Screening crystals of the Cu3Au type for a target density

Among 11 crystals of the Cu3Au type, one with a density of 13.587 g/cm³, within 0.600 g/cm³, was sought. Candidates were calculated one after another with PET-OMat-S, using UPET 0.3.1.

The candidates are listed below with their known mean atomic mass.

```
candidate  mean atomic mass (u)
CuAg3                        97
TmAl3                        62
Pt3Rh                       172
Ti3Sn                        66
Fe3Pt                        91
Pt3Ir                       194
Hf3Cu                       150
Pd3Ru                       105
YAl3                         42
Co3Ru                        69
Ca3Ag                        57
```

The search was guided by a trend seen earlier for crystals of the Cu3Au type: where the mean atomic mass was higher, the density was mostly higher as well. The calculation for Pt3Rh, the starting candidate, gave 18.779 g/cm³. A candidate with a lower mean atomic mass was needed because the result was too high. Pd3Ru, with 105 u, gave 11.733 g/cm³. The value lay below the target, so Hf3Cu, with a higher mean atomic mass (150 u), followed. It gave 12.744 g/cm³. After three runs, the search ended without a match. The results so far and the rule that guided the search placed the mean atomic mass of the wanted crystal between 150 u and 172 u, but none of the untried candidates fell in that range. The closest result was that of Hf3Cu, at 12.744 g/cm³.